Finding the biaxial strain in the (0001) plane that gives ScIn3B3 (R3m) a chosen density

The goal is to find the biaxial strain in the (0001) plane that gives ScIn3B3 (R3m) a density of 4.52 g/cm³, within 0.01 g/cm³. Calculations with PET-OMat-S in UPET are used for this. The set of possible settings is 0, +1.5, +3 and +4.5 %, and no others can be run.

The first calculation is at 0 %. The result is 4.72 g/cm³. So far the result is too high. Since stretching a crystal usually lowers its density, the next setting should be +1.5 %. The run with +1.5 % gives 4.61 g/cm³. A linear estimate from the last two runs puts the target near +2.7 %. The closest setting I can use is +3 %. The result there is 4.52 g/cm³. This is within the tolerance. The search is complete.